Among 10 crystals that contain iridium, I searched for a mean nearest-neighbour distance of 2.5363 Å within 0.0300 Å, running TM in VASP 6.6.1 for one candidate at a time. Mean atomic mass is available for all candidates beforehand:

```json
[
  {"candidate": "IrSe2", "structure": "rutile", "mean atomic mass (u)": 117},
  {"candidate": "HfIr3", "structure": "Cu3Au type", "mean atomic mass (u)": 189},
  {"candidate": "MgZrAlIr", "structure": "F-43m", "mean atomic mass (u)": 84},
  {"candidate": "SrTiGaIr", "structure": "F-43m", "mean atomic mass (u)": 99},
  {"candidate": "IrS2", "structure": "rutile", "mean atomic mass (u)": 85},
  {"candidate": "Al5Ir", "structure": "I4/mcm", "mean atomic mass (u)": 55},
  {"candidate": "IrW3O8", "structure": "Immm", "mean atomic mass (u)": 73},
  {"candidate": "MgZrTlIr", "structure": "F-43m", "mean atomic mass (u)": 128},
  {"candidate": "IrO2", "structure": "rutile", "mean atomic mass (u)": 75},
  {"candidate": "TaIr3", "structure": "Cu3Au type", "mean atomic mass (u)": 189}
]
```

The choice is guided by earlier results for crystals that contain iridium, where a higher mean atomic mass mostly came with a larger mean nearest-neighbour distance.

I started with SrTiGaIr. Result: 2.8481 Å. Above target, so the next candidate has a lower mean atomic mass: Al5Ir at 55 u. It gives 2.5536 Å. That is close enough to 2.5363 Å to be within the tolerance, so this crystal is the one sought.